This work finds, by PBEsol calculations with GPAW, the share of S replaced by Te for which the mean nearest-neighbour distance of HfS2 (single layer) equals 2.753 Å to within 0.020 Å. Within this study, simulations are restricted to 0, 12.5, 50, 87.5 and 100 %.

The first run, at 50 %, gives 2.640 Å. The value falls short of the target. Since a single run gives no direction, we try 100 % next, obtaining 2.862 Å. A straight line through the last two runs reaches the target near 75 %. The nearest available setting, 87.5 %, gives 2.744 Å. Since this matches the target of 2.753 Å within the tolerance, no further runs are needed.

For reference, each run is given below in chronological order.

| share replaced (%) | mean nearest-neighbour distance (Å) |
|---|---|
| 50 | 2.640 |
| 100 | 2.862 |
| 87.5 | 2.744 |